This search aims to identify, among 12 crystals of space group I4mm, one whose Debye temperature equals 258.76 K within 10.00 K. The Debye temperature of each candidate is computed individually with MACE-MPA-0 in MACE 0.3.16. For all candidates, the mean atomic mass is available beforehand, as listed below.

| candidate | mean atomic mass (u) |
|---|---|
| Ni4SiGe3 | 60.1 |
| ZrHfNbN3 | 67.4 |
| Ca4AsPO | 40.3 |
| TiCu2AgMo | 75.8 |
| Ta2VSiC2 | 77.5 |
| ZrHfCrN3 | 60.6 |
| TiTaCu2Ag | 92.8 |
| TiTaNbC3 | 59.6 |
| Ti3Al2Cu2 | 46.4 |
| ScBiTeO2 | 82.7 |
| HfVCrN3 | 53.9 |
| Pt4SiGe3 | 128.3 |

Earlier results show a trend for crystals of space group I4mm: those with a higher mean atomic mass mostly have a lower Debye temperature. Candidates are chosen with this in mind. The search starts with Pt4SiGe3, for which the calculation gives 236.27 K. Because the result lies below the target, the choice falls on a crystal with a lower mean atomic mass, namely TiTaCu2Ag (92.8 u). The calculated value is 264.93 K. The crystal thus meets the target of 258.76 K, and the search concludes.